The question is which of 12 films with (11-20) faces reaches an electron affinity of 3.4 eV, to within 0.1 eV. Each candidate is calculated separately with PBE, using GPAW. All structures had first been relaxed with PBEsol. The properties were then calculated with another method. The following table gives the band gap of the candidates, taken from earlier calculations.

\begin{tabular}{lrrr}
\hline
candidate & crystal structure & film & band gap (eV) \\
\hline
Zn2TeS(11-20) & P3m1 & 4.0 Å & 3.2 \\
ScCuS2(11-20) & P3m1 & 5.6 Å & 0.9 \\
HgSe(11-20) & wurtzite & 10.9 Å & 0.6 \\
HfSiC2(11-20) & R3m & 9.8 Å & 0.8 \\
CaCdGeP2(11-20) & P6\_3mc & 4.0 Å & 0.6 \\
RbBa2PCl2(11-20) & P-6m2 & 8.9 Å & 0.9 \\
BaHfS3(11-20) & P3m1 & 8.9 Å & 1.8 \\
Zn2TeSe(11-20) & P3m1 & 10.3 Å & 1.7 \\
MgSiAs2(11-20) & – & 10 Å, As at the surface & 0.4 \\
Al2O3(11-20) & R-3 & 7.2 Å & 3.6 \\
TiSiC2(11-20) & P3m1 & 4.9 Å & 0.4 \\
LiAlO2(11-20) & R-3m & 7.0 Å & 3.3 \\
\hline
\end{tabular}

Earlier results for films with (11-20) faces show that those with a larger band gap mostly have a smaller electron affinity. This rule guides the choice of the next candidate.

Starting with LiAlO2(11-20), we obtain 2.3 eV. To raise the result, we choose a smaller band gap. The candidate BaHfS3(11-20) (1.8 eV) gives 2.5 eV. The value is short of the target, so a crystal with a smaller band gap comes next. For HgSe(11-20), with 0.6 eV, the result is 4.7 eV. This is too high, so the next candidate should have a larger band gap. We take Zn2TeSe(11-20), whose band gap is 1.7 eV. It gives 3.6 eV. No crystal was found. To see why the search stops, compare two facts. First, the results so far and the search rule require a band gap between 1.7 eV and 1.8 eV. Second, none of the candidates not yet tried lies in that range. The result nearest to the range was 3.6 eV, for Zn2TeSe(11-20).